Calculations with r2SCAN in VASP are used to determine the share of S replaced by Se at which the mean nearest-neighbour distance of Mo2TeS3 (single layer) comes to 2.53 Å, within a tolerance of 0.01 Å. The settings available for the runs are limited to 0, 16.7, 66.7, 83.3 and 100 %.

The first run, at 100 %, gives 2.56 Å.

With the first setting at the end of the range giving a value that is too high, there is only one direction left in which to look. The search therefore continues with 66.7 %, which yields 2.51 Å.

The linear estimate based on the two most recent runs is about 80 %. Since 83.3 % is the nearest setting available, we calculate there and find 2.53 Å.

This meets the target of 2.53 Å within the tolerance, and so the search is finished.